Density of Mg2SiSnO6 (R3) as a function of strain along [0001] under uniaxial stress

Question: at which strain along [0001] under uniaxial stress does the density of Mg2SiSnO6 (R3) reach 4.71 g/cm³, within 0.01 g/cm³? We answer this with MACE-MPA-0+D3(BJ) calculations in MACE. Runs are only possible at 0, +1.2, +2.4 and +3.6 %.

Run 1 is at 0 % and gives 4.79 g/cm³. So far the result is too high. From physics, stretching a crystal usually lowers its density. The next setting is chosen on the side this points to. +2.4 % gives 4.71 g/cm³. The result falls within the tolerance. The search is done, with two runs in total.